Calculations with r2SCAN in GPAW 26.7.0 were used to find the biaxial strain in the (110) plane at which the mean nearest-neighbour distance of NaBr (rock salt) is 2.9601 Å, within 0.0020 Å. Only -1.5, -1, -0.5 and 0 % can be run, and nothing in between.

Starting at 0 % gives 2.9761 Å.

The value so far is too high. Since stretching a crystal usually moves its atoms apart, the next setting to try is -0.5 %, which gives 2.9612 Å.

This meets the target within the tolerance. Total: two runs.